This part of the work searches over pressure for Sr2TiIrS6 (I4/m) until its density matches 5.16 g/cm³ to within 0.02 g/cm³, using PBE calculations in VASP. The available settings are 0, 1.5, 3 and 6 GPa, and nothing in between can be run.

Starting from 1.5 GPa, we get 4.92 g/cm³.

So far the result is too low. Since pressure raises the density, we moved to 6 GPa next, and that gave 5.16 g/cm³. We are now within the tolerance of the target, so no further runs are needed. In total the search took two runs.